We seek the biaxial strain in the (001) plane at which Ti2Ag (I4/mmm) attains a product of resistivity and mean free path of 16.0 ×10⁻¹⁶ Ω m², within 0.2 ×10⁻¹⁶ Ω m², using PBEsol calculations in GPAW 26.7.0. Calculations are, however, available only at -1.5, 0, +1.5 and +3 %, so the answer must be drawn from these settings alone.

A first calculation at 0 % produces 13.5 ×10⁻¹⁶ Ω m². As the value is below the target and the direction is not yet known, a second point is taken at +1.5 %, giving 14.7 ×10⁻¹⁶ Ω m².

Taking the last two results to lie on a straight line gives an estimate of about +3.1 %, and the run is made at the nearest available setting, +3 %. It gives 15.9 ×10⁻¹⁶ Ω m². This falls within the tolerance, and the search concludes after three runs.